The question is which of 12 sheets that contain tungsten has an electron affinity of 4.08 eV, within 0.02 eV. We calculate the electron affinity one candidate at a time, with LDA in GPAW.

The following table lists the band gap for each candidate, taken from earlier calculations.

| candidate | form | band gap (eV) |
|---|---|---|
| W3MoSe2S6 | single layer | 1.82 |
| Cu2WS4 | single layer | 1.61 |
| WO2 | single layer | 1.41 |
| WS2 | parallel, S over S | 1.73 |
| WMoSe3S | single layer | 1.68 |
| WSe2 | turned 180°, Se over Se | 1.51 |
| WMoSeS3 | single layer | 1.78 |
| WTeSe | 4 layers | 0.61 |
| NbReW2S8 | single layer | 1.76 |
| WMo3Se2S6 | single layer | 1.79 |
| W3MoTe8 | single layer | 1.24 |
| WMo3Te8 | single layer | 1.22 |

Among sheets that contain tungsten, a larger band gap has mostly gone with a larger electron affinity in earlier results. We use this to decide which candidate to try.

The search begins with WTeSe, whose electron affinity turns out to be 3.72 eV. Since the value is too low, we pick a candidate with a larger band gap. That is WMo3Te8, at 1.22 eV, which yields 3.89 eV. The result falls short of the target. Next comes WSe2, with a larger band gap of 1.51 eV, and it gives 3.85 eV. Contrary to the rule of thumb, WSe2 took us further from the target. The band gap alone does not decide the outcome, and we carry on. We are below the target, so we move to a larger band gap and take WS2 (1.73 eV). The result is 4.08 eV. That matches the target of 4.08 eV, so this crystal is the one sought.